## Search among films with (100) faces for a target ionisation energy

Goal: among 8 films with (100) faces, a crystal with an ionisation energy of 5.245 eV (within 0.040 eV). Each candidate was run singly with PBE+D4 in VASP. Before these runs, the structures had been relaxed using PBEsol. Values of band gap from earlier calculations, one per candidate:

\begin{tabular}{lrrr}
\hline
candidate & crystal structure & film & band gap (eV) \\
\hline
CsLaCdN2(100) & Cmc2\_1 & 7.4 Å & 0.30 \\
BaHCl(100) & P4/nmm & 8.7 Å & 3.59 \\
Mg5Zn10Te9Se6(100) & – & 11 Å, Se at the surface & 1.61 \\
MgZn2Te3(100) & – & 11 Å, Te at the surface & 2.01 \\
Al2O3(100) & C2/m & 11.5 Å & 4.43 \\
Ga2PN(100) & Pmn2\_1 & 7.0 Å & 1.92 \\
BaAl2Te4(100) & I422 & 4.2 Å & 2.07 \\
Ga3Sb2As(100) & I-4m2 & 8.4 Å & 0.45 \\
\hline
\end{tabular}

Earlier results for films with (100) faces showed that those with a larger band gap mostly had a higher ionisation energy. This guided the choice of candidates.

The search began with Al2O3(100). Result: 6.916 eV. The last result was above the target. Next was BaAl2Te4(100), chosen for its smaller band gap of 2.07 eV, and it gave 5.234 eV. That matched the target of 5.245 eV within the tolerance, and the search among crystals stopped here.